Picking one of the crystals of the WC type by its maximum atomic spin moment

Which of 9 crystals of the WC type has a maximum atomic spin moment of 2.33 μB, within 0.20 μB? To find out, I calculated the maximum atomic spin moment for one candidate at a time. I used PBE in the unnamed plane-wave code.

The next table shows one value per candidate. It is the volume per atom, taken from earlier calculations.

```
candidate  volume per atom (Å³)
HfMn                       18.3
CoCu                       11.5
CoRh                       12.9
TiAu                       17.5
ErLu                       31.1
CoW                        13.5
ErY                        33.3
DyEr                       34.1
CaEu                       42.3
```

Among crystals of the WC type, a larger volume per atom mostly goes with a larger maximum atomic spin moment. This is known from earlier results. It helps us choose the next candidate. First, CaEu is calculated. The result is 7.12 μB. The value lies above the target. A crystal with a smaller volume per atom is therefore next. This is TiAu, at 17.5 Å³. The result is 0.57 μB. This result is too low. So the next candidate should have a larger volume per atom. I chose ErLu, with a volume per atom of 31.1 Å³. It gives 2.40 μB. The target of 2.33 μB is met within the tolerance. The search over crystals took three runs.